Task: find the strain along [0001] under uniaxial stress that brings the volume per atom of MgZnO2 (P-6m2) to 11.01 Å³ (tolerance 0.01 Å³). Method: PBEsol+D3(BJ), program: GPAW. Only the following settings are available for calculation: -0.8, 0, +0.8 and +1.6 %.

At 0 %, the first run yields 10.97 Å³.

The value so far is too low. Since stretching a crystal usually gives it more volume, the next run uses +1.6 %. It gives 11.05 Å³.

From the last two runs, a straight line puts the target near +0.80 %. Taking the closest setting, +0.8 %, gives 11.01 Å³.

This meets the target 11.01 Å³ within the tolerance. The search ends, having taken three runs.

All runs are summarised below, in the order of execution.

```
strain (%)	volume per atom (Å³)
0	10.97
1.6	11.05
0.8	11.01
```